This search asks which shear strain between [100] and [010] gives LaAlO3 (Imma) a minimum direct gap of 5.77 eV, with a tolerance of 0.02 eV. The answer comes from a series of calculations with HSE06@PBE in GPAW. It is important to know that the atomic positions and cell shapes came from an earlier relaxation with PBEsol. Only 0, +1.12, +2.25 and +3.38 % are available as settings for the runs, and any answer must be chosen from among them.

At 0 %, the starting point of the search, the result is 5.66 eV.

Since the first run sat at the edge of the available settings and its value was too low, all remaining candidates lie on one side. Of these, +1.12 % comes next, and it gives 5.78 eV.

The result lies within the tolerance, which means the search is finished. Reaching 5.77 eV took two runs.

Between the runs, the value would pass through exactly 5.77 eV at about +1.03 %, according to interpolation.